We want to find, among 11 crystals of space group P-43m that contain selenium, one with a band gap of 1.977 eV, give or take 0.080 eV. Candidates are calculated one after another with PBEsol in FLEUR.

The table below gives the mean atomic mass of each candidate, which is already known.

| candidate | mean atomic mass (u) |
|---|---|
| Na3CaLuSe4 | 67 |
| Zn4SeS3 | 55 |
| Na3CaBiSe4 | 70 |
| Zn4TeSe3 | 78 |
| Cd4TeSe3 | 102 |
| Na3CaYSe4 | 57 |
| Cd4Se3S | 90 |
| TaCu3Se4 | 86 |
| VCu3Se4 | 70 |
| NbCu3Se4 | 75 |
| Hg4SeS3 | 122 |

Previous results for crystals of space group P-43m that contain selenium point to a trend: a higher mean atomic mass mostly comes with a smaller band gap. The search follows this trend. A first calculation, for Hg4SeS3, yields a band gap of 0.000 eV. The result is too low. Choosing a lower mean atomic mass, we take Na3CaBiSe4, whose mean atomic mass is 70 u, and get 1.927 eV. This crystal is the one sought, which ends the search after two runs.